At which strain along [010] under uniaxial stress does the volume per atom of Th2MnN3 (Immm) come to 14.49 Å³, within 0.01 Å³? The following runs with r2SCAN in the unnamed code settle this. Only the settings 0, +1, +2 and +3 % can be used for runs.

The search begins with a run at +3 %, which gives 14.70 Å³.
So far the result is too high, and stretching a crystal usually gives it more volume. The search therefore moves to +1 %, on the side that corrects this, and obtains 14.56 Å³.
From a straight line through the last two points, the target should lie near 0.0 %. The nearest setting we can use is 0 %, and it gives 14.49 Å³.
With 14.49 Å³ at 0 %, the target is met, after three runs.